To find out at which biaxial strain in the (010) plane the volume per atom of Bi2Se3 (Pnma) equals 26.152 Å³ to within 0.070 Å³, a series of LDA calculations was run in CP2K. Only the settings -4.5, -3, -1.5 and 0 % were available for the runs.

The search begins at 0 %, where the result is 27.176 Å³. It is known that stretching a crystal usually gives it more volume. As the current value was too high, this pointed towards -1.5 %, and that run returned 26.653 Å³. Drawing a straight line through the last two results, the target would be reached at about -2.9 %. The closest setting available is -3 %, and it gives 26.173 Å³. Since this result lies within the tolerance, the search was complete after three runs.